The question is which pressure gives LiBC (P6_3/mmc) a volume per atom of 7.348 Å³, within 0.030 Å³. It was answered by calculations with PBEsol in VASP. Calculations are available only at the following settings: 0, 3, 6 and 12 GPa.

At 6 GPa, the starting point, the result is 7.209 Å³.

The value so far is too low. Since pressure lowers the volume per atom, the next setting to try is 3 GPa, which gives 7.363 Å³.

That is close enough to the target of 7.348 Å³, and the search ends.